Which of 13 crystals that contain silver has a maximum zone-centre phonon frequency without LO shift of 258.13 cm⁻¹, within 8.00 cm⁻¹? The maximum zone-centre phonon frequency without LO shift was calculated with PBE in VASP, one candidate at a time. The mean nearest-neighbour distance of each candidate is known from earlier calculations and listed below.

| candidate | structure | mean nearest-neighbour distance (Å) |
|---|---|---|
| Na2AgSn | P6_3/mmc | 3.0542 |
| BaZrAg2Te4 | Cmm2 | 2.8484 |
| Li2AgAs | Cmcm | 2.6193 |
| AlNiAgRu | F-43m | 2.6364 |
| FeAg | P4/mmm | 2.7214 |
| LiAg2Sb | Heusler | 2.9312 |
| LiAg3Br2Cl2 | P4mm | 2.6945 |
| Al2CuAg | R3m | 2.6606 |
| AgGaS2 | I-42d | 2.3783 |
| Ag2HBr | P4/nmm | 2.0466 |
| AgIrRu2 | Pmmm | 2.6348 |
| NaAg3Cl4 | P-43m | 2.6295 |
| Ag3Pd | Cu3Au type | 2.8917 |

Among crystals that contain silver, a larger mean nearest-neighbour distance has mostly gone with a lower maximum zone-centre phonon frequency without LO shift in earlier results, and the search uses this.

1. First in line is BaZrAg2Te4. Its maximum zone-centre phonon frequency without LO shift is 232.91 cm⁻¹.
2. Since the value is too low, the next candidate should have a smaller mean nearest-neighbour distance. That is FeAg, at 2.7214 Å, and it yields 211.67 cm⁻¹.
3. Here FeAg moved the result away from the target, against expectation from the rule of thumb. The mean nearest-neighbour distance alone does not settle it, and we go on. Since the value is too low, the next candidate should have a smaller mean nearest-neighbour distance. That is LiAg3Br2Cl2, at 2.6945 Å, and it yields 263.98 cm⁻¹.

That matches the target of 258.13 cm⁻¹, and the search ends with this crystal.